Screening crystals that contain carbon by their density

We are looking for a crystal among 8 crystals that contain carbon whose density is 6.406 g/cm³ to within 0.300 g/cm³. The density is calculated for one candidate after another, using MACE-MPA-0 in MACE.

The mean atomic mass is already known for every candidate and is listed in the table below.

```json
[
  {"candidate": "Mn6GaInC2", "structure": "P4/mmm", "mean atomic mass (u)": 54},
  {"candidate": "TiSi4C5", "structure": "Imm2", "mean atomic mass (u)": 22},
  {"candidate": "Hf2Ta3Nb2C7", "structure": "I4mm", "mean atomic mass (u)": 84},
  {"candidate": "Ta2NbV2CrC4", "structure": "Pm", "mean atomic mass (u)": 66},
  {"candidate": "GeSnC14", "structure": "P-4m2", "mean atomic mass (u)": 22},
  {"candidate": "Ta3WC4", "structure": "Pm-3m", "mean atomic mass (u)": 97},
  {"candidate": "Ti2CN", "structure": "Pmm2", "mean atomic mass (u)": 30},
  {"candidate": "TaSiC2", "structure": "P-4m2", "mean atomic mass (u)": 58}
]
```

To choose among the candidates, we relied on a trend seen in earlier results for crystals that contain carbon: a higher mean atomic mass mostly goes with a higher density.

We start with TiSi4C5. Its density is 3.289 g/cm³. This is too low, so we next take a crystal with a higher mean atomic mass: TaSiC2, whose mean atomic mass is 58 u. It gives 7.990 g/cm³. A straight line through the last two results puts the target at a mean atomic mass of about 46 u. Of the candidates left, Mn6GaInC2 comes nearest, with 54 u, and it gives 7.397 g/cm³. Since we are above the target, we look for a lower mean atomic mass. For Ti2CN it is 30 u, and the result is 5.144 g/cm³. At this point the search comes to an end. The rule and the results so far call for a mean atomic mass between 30 u and 54 u, but every candidate still untried lies outside that range. The closest value obtained was 7.397 g/cm³, for Mn6GaInC2.